Target elastic constant C12: a search among crystals that contain copper

Candidates: 11 crystals that contain copper. Wanted: an elastic constant C12 of 49 GPa, tolerance 4 GPa. The elastic constant C12 is computed candidate by candidate with PET-OMat-S in UPET 0.3.1. Known formation energies from earlier calculations, listed by candidate:

| candidate | formation energy (eV/atom) |
|---|---|
| CoCuSi4 (R-3m) | -0.1531 |
| Cu2Ir (I4/mmm) | 0.1446 |
| NiCuAuSn (F-43m) | 0.0633 |
| Cu2AuSn3 (P-3m1) | -0.0941 |
| Ni3CuAu2Sn6 (P-3m1) | -0.2022 |
| Ni6Cu2PdSn3 (P-3m1) | -0.1689 |
| CoNi2Cu4Pt (P4mm) | 0.0747 |
| La2NiCuSb4 (P-4m2) | -0.7371 |
| La2CuRuSb4 (P-4m2) | -0.6270 |
| Al6Cu3PtRu2 (P4/mmm) | -0.5392 |
| Zn2AlCuSe4 (I-42m) | -0.6690 |

Known trend for crystals that contain copper: formation energy and elastic constant C12 mostly rise together. The choice of candidates follows this. Starting candidate: Cu2AuSn3, with 63 GPa. The result is above the target. Ni3CuAu2Sn6 has a lower formation energy (-0.2022 eV/atom) and is tried next. It gives 74 GPa. Unexpected: Ni3CuAu2Sn6 ends up further from the target. The formation energy is not the whole story. The search continues. As the value was too high, Al6Cu3PtRu2 was taken next because of its lower formation energy of -0.5392 eV/atom. A value of 120 GPa was obtained. Al6Cu3PtRu2 went the wrong way. So the formation energy alone does not decide the result. The search continues. Since that is too high, La2NiCuSb4, with a lower formation energy of -0.7371 eV/atom, is next. Result: 41 GPa. By a straight line through the last two points, the target lies at a formation energy of about -0.7171 eV/atom. The next pick is Zn2AlCuSe4 (-0.6690 eV/atom), which gives 47 GPa. This crystal fits. The search is complete after five runs.